**Searching crystals that contain aluminium for a target formation energy**

Search among 14 crystals that contain aluminium for a formation energy of -0.578 eV/atom within 0.100 eV/atom, calculating one candidate at a time with SCAN+rVV10 in VASP 6.6.1. From earlier calculations, the candidates have the following mean nearest-neighbour distances.

| candidate | structure | mean nearest-neighbour distance (Å) |
|---|---|---|
| Al3AsP2 | P-4m2 | 2.38 |
| Al2GaInP4 | P3m1 | 2.38 |
| AlPbP | P3m1 | 2.48 |
| AlGeP | P3m1 | 2.37 |
| AlGaInP3 | P3m1 | 2.38 |
| Al2Ru | antifluorite | 2.50 |
| Al3CuAs2Se2 | P-4m2 | 2.42 |
| Al4SbAs2P | P-42m | 2.45 |
| La2AlInO6 | R-3 | 2.03 |
| Al2Co | antifluorite | 2.41 |
| Al5Ag | P4/mmm | 2.81 |
| NbAl5Pt2 | I4/mmm | 2.58 |
| AlGaO3 | Cmc2_1 | 1.83 |
| MgZn2Al3Sb3Te3 | Cm | 2.64 |

Earlier results for crystals that contain aluminium show that those with a larger mean nearest-neighbour distance mostly have a higher formation energy. This guides the choice.

The first candidate, Al4SbAs2P, gives -0.476 eV/atom. This is too high, so a crystal with a smaller mean nearest-neighbour distance is taken next: Al3CuAs2Se2, whose mean nearest-neighbour distance is 2.42 Å. It gives -0.637 eV/atom. This crystal lies within tolerance of the target, and the search is complete.